**Which biaxial strain in the (0001) plane brings the mean nearest-neighbour distance of ReO3 (P6_322) to a set value?**

You vary the biaxial strain in the (0001) plane for ReO3 (P6_322) until its mean nearest-neighbour distance comes to 1.9082 Å within 0.0006 Å. The calculations run in MACE 0.3.16 with MACE-MPA-0. For this task, you pick your runs from -3, -1.5, 0 and +1.5 % and from nothing else.

You start at 0 % and obtain 1.9124 Å. So far the result is too high. We know that stretching a crystal usually moves its atoms apart. This tells us which side to search, and the next run uses -3 %, which gives 1.9053 Å. A linear estimate from the last two runs points to about -1.8 %. You take the closest setting, -1.5 %, and get 1.9082 Å. That meets the target within the tolerance. The search ends here, after three runs.